The question is which biaxial strain in the (0001) plane gives NaNbO3 (R3c) a density of 4.379 g/cm³, with a tolerance of 0.007 g/cm³. WC calculations in SIESTA 5.4.2 settle it. The choice is limited to 0, +0.8, +1.6 and +2.4 %, since calculations are possible at these settings and at no others.

First, 0 %: the run gives 4.529 g/cm³.
It is known that stretching a crystal usually lowers its density. Because the current value is too high, the next run used +0.8 % and obtained 4.481 g/cm³.
A linear estimate puts the target at roughly +2.50 %, so the next run is at +2.4 %, the closest setting. It gives 4.381 g/cm³.
This is within the tolerance. The search is complete after three runs.